The search asks which of 11 crystals of two elements has a Young's modulus of 60.3 GPa, within 10.0 GPa. The Young's modulus is calculated with SevenNet-l3i5+D3(BJ) in SevenNet, one candidate at a time. Earlier calculations supply the formation energy of the candidates, and the table below gathers these values.

```
candidate  structure  formation energy (eV/atom)
SrO        rock salt                       -2.87
SiC           P6_3mc                       -0.31
Sb2Te3          R-3m                       -0.14
SrSe       rock salt                       -2.12
RbN3          P4/mmm                       -0.27
SrTe       rock salt                       -1.77
HfO2          rutile                       -3.59
SrS        rock salt                       -2.31
WS2         P6_3/mmc                       -0.97
HfO2        fluorite                       -3.56
ZrSe2      CdI2 type                       -1.32
```

In earlier results for crystals of two elements, a lower Young's modulus mostly appears together with a higher formation energy, and the search used this relation to decide which candidates to calculate.

Calculating SrS first yields a Young's modulus of 72.3 GPa. The result is too high. A crystal with a higher formation energy is chosen next, namely SrSe, with -2.12 eV/atom, and the calculation gives 58.4 GPa. This crystal is the one that was looked for, and the search stopped here.